One at a time, candidates from 12 crystals that contain caesium are calculated with MACE-MPA-0+D3(BJ) in MACE until one shows a mean nearest-neighbour distance of 2.0576 Å, within 0.0700 Å. The following table gives the known mean atomic mass of every candidate.

| candidate | mean atomic mass (u) |
|---|---|
| Cs2InAgCl6 (Fm-3m) | 70.1 |
| Cs3GaO3 (C2/m) | 73.8 |
| Cs2InAgF6 (Fm-3m) | 60.2 |
| CsCl (CsCl type) | 84.2 |
| CsAsO2 (Pbcm) | 60.0 |
| CsICl2 (R-3m) | 82.7 |
| CsAgO (Cmcm) | 85.6 |
| CsSrCl3 (cubic perovskite) | 65.4 |
| Cs2ZnS2O6 (R-3m) | 44.7 |
| CsBr (P6_3/mmc) | 106.4 |
| CsCSN (Pnma) | 47.7 |
| CsClO4 (F-43m) | 38.7 |

Previous results for crystals that contain caesium show mean atomic mass and mean nearest-neighbour distance rising mostly together, those with a higher mean atomic mass having a larger mean nearest-neighbour distance. This guides the selection. The search starts with CsICl2, which gives 2.8227 Å. This is too high, so a crystal with a lower mean atomic mass comes next: CsAsO2, with a mean atomic mass of 60.0 u. It gives 2.0785 Å. The value matches 2.0576 Å within the tolerance, so this is the crystal sought.